The biaxial strain in the (001) plane at which the minimum direct gap of Na3SbSe4 (I-43m) reaches 1.655 eV, within 0.004 eV, was sought by calculations at the HSE03 level with VASP. The crystal structures had been relaxed beforehand with PBEsol. Only the settings -1, 0, +1 and +2 % can be used for the runs.

At +1 %, a value of 1.638 eV was obtained in the first run. With the value below the target and only one run available, a second point was required. At -1 %, 1.572 eV was obtained. The last step led away from the target. Accordingly, the next calculation was performed at +2 %, on the other side, yielding 1.653 eV. This lies within the tolerance, and the search is ended.